Search among crystals of four elements by band gap

Which of 11 crystals of four elements has a band gap of 2.596 eV, within 0.100 eV, is determined by calculating the band gap for one candidate at a time with LAK in VASP. Before these calculations, the structures were relaxed with LDA. The mean atomic mass is already known for each candidate and is listed below.

<table>
<tr><th>candidate</th><th>mean atomic mass (u)</th></tr>
<tr><td>Ba2ZrSnO6 (P4/mmm)</td><td>58.1</td></tr>
<tr><td>Ba2ZrPbO6 (P4/mmm)</td><td>66.9</td></tr>
<tr><td>ZrTiSiGe (Pmm2)</td><td>60.0</td></tr>
<tr><td>AlRuBi2O6 (I4/m)</td><td>64.2</td></tr>
<tr><td>NaLaSn2O6 (Pmm2)</td><td>49.5</td></tr>
<tr><td>Sc8AlInN10 (P2/m)</td><td>32.1</td></tr>
<tr><td>CoNiPd2Ge4 (Pm)</td><td>77.6</td></tr>
<tr><td>Na2TaNbO6 (P4/mmm)</td><td>41.6</td></tr>
<tr><td>TaSn2BiO6 (I4/m)</td><td>72.3</td></tr>
<tr><td>Hf5TaSi2C4 (P-3m1)</td><td>98.1</td></tr>
<tr><td>Ca2TiSnO6 (P4/mmm)</td><td>34.3</td></tr>
</table>

Earlier results for crystals of four elements show that those with a higher mean atomic mass mostly have a smaller band gap. For crystals of four elements, this is used to guide the choice. A value of 1.601 eV is calculated for the first candidate, TaSn2BiO6. As the last value lies below the target, ZrTiSiGe, with a lower mean atomic mass of 60.0 u, follows. It yields 0.000 eV. For ZrTiSiGe, the result departs from the target, against the expected tendency. This shows that more than the mean atomic mass is involved. The search proceeds. With the result too low, Ca2TiSnO6 is calculated next, as its mean atomic mass of 34.3 u is lower. The value obtained is 2.543 eV. This crystal is therefore the one sought, and the search ends after three runs.